### Matching a target band gap within crystals that contain zirconium

We search among 12 crystals that contain zirconium for a crystal with a band gap of 2.44 eV, within 0.20 eV. We calculate the band gap for one candidate at a time with RPBE in VASP. The table below gives the formation energy of every candidate from earlier calculations.

| candidate | structure | formation energy (eV/atom) |
|---|---|---|
| ZrHfSiGeO8 | I-4m2 | -2.66 |
| ZrSiO4 | P-3m1 | -2.78 |
| Zr6NiTe2 | P-62m | -0.56 |
| ZrSnO3 | cubic perovskite | -2.18 |
| ZrHfGeSnO8 | I-4 | -2.33 |
| ZrHfPb2O6 | P4/mmm | -2.35 |
| ZrN | NiAs type | -1.24 |
| ZrSi2N4 | I-42d | -0.95 |
| BaSrZr2O6 | Pmm2 | -3.10 |
| ZrTi2VSi4 | Pmmm | -0.41 |
| ZrHf | Cmmm | 0.11 |
| ZrHfAlN3 | P3m1 | -1.28 |

The choice of candidates follows a trend seen in earlier results for crystals that contain zirconium. In these, a higher formation energy usually comes with a smaller band gap.

The search begins with ZrSnO3, which yields 1.84 eV. A lower formation energy should raise the result, so we calculate ZrHfPb2O6, with -2.35 eV/atom, and find 2.37 eV. This makes it the crystal sought, and the search stops here.